Screening crystals of space group Cm that contain phosphorus by maximum zone-centre phonon frequency without LO shift

Aim: among 11 crystals of space group Cm that contain phosphorus, find one with a maximum zone-centre phonon frequency without LO shift of 432.2 cm⁻¹, within 4.0 cm⁻¹. Candidates are calculated one by one with PBEsol in VASP 6.6.1.

Values of volume per atom for the candidates come from earlier calculations and are given below.

| candidate | volume per atom (Å³) |
|---|---|
| NaPTeH2O3 | 15.03 |
| In3SbAsP | 29.21 |
| AlGaInP3 | 21.83 |
| Al2GaAsP2 | 21.16 |
| TaNbP2 | 15.50 |
| Ga4SbAs2P | 23.39 |
| TaNbAsP | 16.31 |
| Al2GaIn3As3P3 | 24.06 |
| TaNb3As2P2 | 16.32 |
| Ga2InAsP2 | 22.58 |
| Ga5As3P2 | 21.59 |

For crystals of space group Cm that contain phosphorus, earlier results link a larger volume per atom with a lower maximum zone-centre phonon frequency without LO shift in most cases. That trend steers the choice of candidate.

1. The search starts with TaNbAsP, whose maximum zone-centre phonon frequency without LO shift comes out at 392.1 cm⁻¹.
2. Since the value is too low, TaNbP2 is chosen for its smaller volume per atom of 15.50 Å³. Its result is 430.7 cm⁻¹.

That result meets the target of 432.2 cm⁻¹, and the search stops after two runs.